The question addressed here is which of 11 films that contain antimony reaches an ionisation energy of 4.87 eV, with a tolerance of 0.04 eV. It is answered by calculating the ionisation energy with PBEsol in VASP 6.6.1, candidate by candidate. The table below shows the band gap of each candidate, as obtained in earlier calculations.

| candidate | crystal structure | film | band gap (eV) |
|---|---|---|---|
| LiSbBr2F2(100) | Pmn2_1 | 7.8 Å | 3.103 |
| Al2GaBSb2As2(010) | Cm | 4.0 Å | 1.337 |
| Al2In3SbAs4(010) | Cm | 8.5 Å | 1.000 |
| Al4GaSb4P(11-20) | R3m | 8.5 Å | 0.691 |
| AlGaSbAs(11-20) | P3m1 | 8.4 Å | 1.144 |
| Bi3SbTe3Se3(010) | Cm | 8.5 Å | 0.743 |
| In6Sb2AsP3(010) | Cm | 13.0 Å | 0.644 |
| Ga4InSb5(11-20) | R3m | 8.8 Å | 0.529 |
| AlIn4Sb5(11-20) | R3m | 4.6 Å | 1.107 |
| NaSb(001) | P2_1/c | 11.0 Å | 0.807 |
| AlInSbP(11-20) | P3m1 | 4.2 Å | 1.692 |

For films that contain antimony, previous results show a tendency for the ionisation energy to be higher where the band gap is larger. This is used to guide the search.

LiSbBr2F2(100) is taken as the starting candidate, and its ionisation energy is found to be 6.70 eV. With the value too high, Al2GaBSb2As2(010) is chosen next for its smaller band gap of 1.337 eV. The calculation returns 5.31 eV. From the last two results, a linear estimate suggests a band gap of about 0.778 eV. The nearest candidate still available is NaSb(001), with a band gap of 0.807 eV. It returns 3.49 eV. Linear estimation from the two latest results points to a band gap near 1.209 eV. The remaining candidate closest to this is AlGaSbAs(11-20) (1.144 eV), for which the result is 5.08 eV. The straight line defined by the last two results meets the target at a band gap of approximately 1.099 eV. The next calculation is therefore for AlIn4Sb5(11-20), whose band gap of 1.107 eV is the closest available, and it gives 4.89 eV. The result is within the tolerance, and the search ends with this crystal.